Calculations with MACE-MPA-0 in MACE serve to locate the share of Sb replaced by As at which Li3Sb (P6_3/mmc) reaches a volume per atom of 18.599 Å³, within 0.200 Å³. Runs are possible at 0, 33.3, 50, 83.3 and 100 % only, so the answer has to be one of these settings.

With the setting at 100 %, the first result is 16.300 Å³. With the first setting already at the limit of the range and its result too low, every remaining candidate lies on one side. Next in line is 50 %, with a result of 17.995 Å³.

According to a straight line through the two latest runs, the target should be met near 32 %. The nearest setting, 33.3 %, gives 18.556 Å³. Here the target of 18.599 Å³ is met within the tolerance, after three runs in total.